# Share of In replaced by Sc as a handle on the lattice parameter a of InCuO2 (R-3m)

Using HSE06 in the unnamed plane-wave code, we vary the share of In replaced by Sc for InCuO2 (R-3m) until its lattice parameter a comes to 3.253 Å, within 0.004 Å. Only the settings 0, 33.3, 66.7 and 100 % are available for runs.

We start at 33.3 % and obtain 3.285 Å. Too high so far, and with one point the direction is unknown. The run at 66.7 % gives 3.254 Å. This result is close enough to 3.253 Å, so we stop here.